**Searching crystals of three elements for a target density**

Which of 11 crystals of three elements has a density of 5.09 g/cm³, within 0.40 g/cm³? The density is calculated with MS2 in VASP for one candidate at a time.

The table below lists the mean atomic mass, already known, for each candidate.

| candidate | mean atomic mass (u) |
|---|---|
| Si5SnN8 (Pm) | 26.51 |
| Hf2SeN (Pmm2) | 112.49 |
| In4SbP3 (P-43m) | 84.25 |
| Cd3Hg2Te5 (I-4m2) | 137.64 |
| TiNbRu2 (P4/mmm) | 85.73 |
| ZrWN2 (P-6) | 75.77 |
| Mg2TlCd (F-43m) | 91.35 |
| Mg2GeO4 (spinel) | 26.46 |
| V2AlC (P6_3/mmc) | 35.22 |
| TiTaW2 (P4/mmm) | 149.12 |
| Hf4CN3 (Pm-3m) | 96.00 |

Earlier results for crystals of three elements show that those with a higher mean atomic mass mostly have a higher density, which guides the choice among these candidates.

For TiNbRu2, the first candidate, the result is 9.52 g/cm³.

Next, because the value is too high, comes V2AlC, whose mean atomic mass of 35.22 u is lower. Its result is 4.93 g/cm³.

Since this is within the tolerance of the target value, this crystal is the one that was looked for, found after two runs.